# Target volume per atom: candidates among crystals that contain scandium

Using UPET with PET-OMat-S, we calculate the volume per atom of 10 crystals that contain scandium one by one until one comes to 13.8 Å³, within 0.3 Å³. The table below lists the mean atomic mass of each candidate, which is already known:

| candidate | mean atomic mass (u) |
|---|---|
| YSc3GaN5 (R3m) | 36.4 |
| ScAlB2N4 (P3m1) | 18.7 |
| ScInSe3 (P6_3/mmc) | 79.3 |
| ScTl3C3 (P6_3/mmc) | 99.2 |
| ScAl2FeO6 (P-3m1) | 25.1 |
| ScTaPb2O6 (C2/m) | 73.6 |
| Sc2InN3 (P2_1/m) | 41.1 |
| Y2Sc3Al3N8 (Pmm2) | 31.6 |
| Sc3Al2GaN6 (C2/m) | 28.5 |
| LiScNi2O4 (P4/mmm) | 29.2 |

For crystals that contain scandium, earlier results link a higher mean atomic mass to a larger volume per atom in most cases. Candidates are picked with this in mind.

Starting with Sc3Al2GaN6, we obtain 10.2 Å³. This is too low, so the next candidate has a higher mean atomic mass: Sc2InN3, with 41.1 u. It gives 12.0 Å³. To raise the value, the next candidate has a higher mean atomic mass. This is ScTaPb2O6 at 73.6 u, giving 13.7 Å³. This is within the tolerance, so this crystal is the one sought.